We require the pressure that brings the volume per atom of CuSiSb2 (P4/mmm) to 19.598 Å³ (tolerance 0.070 Å³). Runs were made with VASP 6.6.1 at the rSCAN level. Runs are limited to 0, 2, 4 and 6 GPa, and no intermediate settings are available.

The first run, at 0 GPa, gives 20.080 Å³. The result stands too high, and pressure lowers the volume per atom. On that basis 2 GPa is chosen next and gives 19.568 Å³.

That lies within tolerance, and no further runs are needed. Interpolation between the runs suggests that 19.598 Å³ exactly corresponds to about 1.88 GPa.